The aim is to find, among 10 crystals of four elements, a crystal whose effective electron mass is 0.245 mₑ to within 0.020 mₑ. Each candidate is calculated in turn with PBE using CP2K. The crystal structures were relaxed beforehand with PBEsol.

Here are the values of band gap for the candidates, all from earlier calculations:

| candidate | band gap (eV) |
|---|---|
| LiAgCO3 (P2_1) | 1.956 |
| Sc4ZnCdO8 (R3m) | 3.340 |
| BaSrTiO4 (I4mm) | 1.953 |
| SiSnN2O (Cc) | 2.488 |
| AlGaInAs3 (Cm) | 0.554 |
| YScGaN3 (Imm2) | 0.940 |
| NaLaTi2O6 (P4/mmm) | 1.912 |
| AlGa3In2N6 (P1) | 1.388 |
| ScAlIn2N4 (R3m) | 1.590 |
| LiHf2BiO6 (R3) | 3.128 |

Since earlier results for crystals of four elements show that a larger band gap mostly comes with a larger effective electron mass, that relation is used to decide which candidate to try. Starting with AlGaInAs3, the calculation gives 0.041 mₑ. That is too low, so the next candidate should have a band gap that is larger: ScAlIn2N4, with 1.590 eV. It gives 0.377 mₑ. The last two results, joined by a straight line, suggest a band gap of about 1.183 eV. That makes AlGa3In2N6 the next choice, with 1.388 eV, and it returns 0.150 mₑ. Unfortunately this one ends without a hit. Every result so far, read together with the rule that steered the search, points to a band gap between 1.388 eV and 1.590 eV, and none of the candidates we haven't tried yet lies in that range. For the record, AlGa3In2N6 came closest to 0.245 mₑ with 0.150 mₑ.